# Searching films that contain arsenic for a given ionisation energy

This section searches 10 films that contain arsenic for an ionisation energy of 5.028 eV, with a tolerance of 0.040 eV. The calculations use PBEsol in SIESTA and proceed candidate by candidate. A separate relaxation with PBE supplied the crystal structures.

The band gap of each candidate has been calculated before. The table that follows reports these results.

```
candidate          crystal structure                    film  band gap (eV)
BeGeAs2(11-20)                   R3m                   7.7 Å          0.336
In5AsP4(100)                    Imm2                   4.2 Å          1.828
GaInAs2(100)                      C2                   8.4 Å          1.033
Al5As2P3(100)                      –  8 Å, As at the surface          1.279
HgAs2O6(11-20)                 P-31m                   5.0 Å          2.486
CdPb2As2(100)                 Cmc2_1                   4.5 Å          0.829
GaAs(110)                zinc blende                   6.1 Å          0.346
Al3B2As3P2(11-20)                R3m                   7.5 Å          0.812
Ga3SbAsP(11-20)                 P3m1                   8.2 Å          0.985
RuOsAs4(110)                    P2/m                   5.3 Å          0.145
```

The choice is guided by a trend seen in earlier results for films that contain arsenic. In these, the ionisation energy is mostly higher where the band gap is larger. We begin with RuOsAs4(110), which gives 4.556 eV. The value lies below the target. A larger band gap is called for, and GaAs(110), at 0.346 eV, gives 5.027 eV. The tolerance is satisfied. The search ends with this crystal.